### A prescribed mean nearest-neighbour distance for CoO (R-3m) and the biaxial strain in the (0001) plane required to reach it

The following question is considered: at which biaxial strain in the (0001) plane is a mean nearest-neighbour distance of 2.0762 Å obtained for CoO (R-3m), within 0.0004 Å? It is answered by calculations with PBEsol in VASP 6.6.1. The settings open to calculation are restricted to -1, -0.5, 0, +0.5 and +1 %.

The starting point is +0.5 %, for which 2.0743 Å is found. The value obtained so far is too low. Since stretching a crystal usually moves its atoms apart, the next run is made at +1 %, which gives 2.0764 Å.

With this result the target of 2.0762 Å is reached within the tolerance, and the search is ended. The setting at which exactly 2.0762 Å would be reached is estimated by interpolation between the runs as about +0.952 %.